On the pressure required for a given lattice parameter c of TiSiC2 (R3m)

The aim is to find the pressure at which the lattice parameter c of TiSiC2 (R3m) equals 15.99 Å, within a tolerance of 0.01 Å. The calculations use PBEsol in VASP. The set of settings at which calculations were possible is limited to 0, 3, 6 and 12 GPa.

A first run is made at 12 GPa, giving 15.70 Å. The value obtained so far is too low. Since pressure usually shortens the lattice parameters, the next run uses 3 GPa, which gives 15.91 Å. Drawing a straight line through the two most recent results suggests about -0.4 GPa. The run is therefore made at 0 GPa, the nearest available setting, and yields 15.99 Å. Since this agrees with the target of 15.99 Å to within the tolerance, the search concludes after three runs.

The following table gathers the runs described in this section, listed in the order in which they were performed.

```
pressure (GPa)  c (Å)
12              15.70
3               15.91
0               15.99
```